Selecting a crystal by Sommerfeld coefficient among crystals that contain titanium

Target: a Sommerfeld coefficient of 7.59 mJ/(K²·mol of atoms) within 0.20 mJ/(K²·mol of atoms). Candidates: 12 crystals that contain titanium. Calculations: PBEsol+DMFT, w2dynamics 1.1.5 on the bands of Quantum ESPRESSO 7.5, one at a time. The crystal structures were relaxed beforehand with PBEsol. DMFT describes the paramagnet at 600 K. Quasiparticle mass enhancement of the candidates, from earlier calculations:

| candidate | mass enhancement |
|---|---|
| TiGa12 (Im-3) | 1.067 |
| BaTiSe3 (P4mm) | 1.051 |
| ZrHfTiN3 (Imm2) | 1.139 |
| TiVO4 (P-42_1m) | 2.580 |
| ZrTi (P-6m2) | 1.117 |
| TiTaNbN3 (Amm2) | 1.125 |
| HfTi3CN3 (Pm-3m) | 1.142 |
| Ti3Sn (Pm-3n) | 1.338 |
| HfTiCu3 (P4mm) | 1.234 |
| Ti4Al3CoCu8 (P4/mmm) | 1.555 |
| TiTaVC3 (Imm2) | 1.146 |
| TiSi2 (Fddd) | 1.098 |

Among crystals that contain titanium, a larger quasiparticle mass enhancement has mostly gone with a larger Sommerfeld coefficient in earlier results. The choice of candidate follows this trend. First, TiTaNbN3. Result: 1.49 mJ/(K²·mol of atoms). Too low, so a crystal with a larger quasiparticle mass enhancement is next: TiVO4, with quasiparticle mass enhancement 2.580. It gives 7.55 mJ/(K²·mol of atoms). This meets the target of 7.59 mJ/(K²·mol of atoms), so the search ends with this crystal.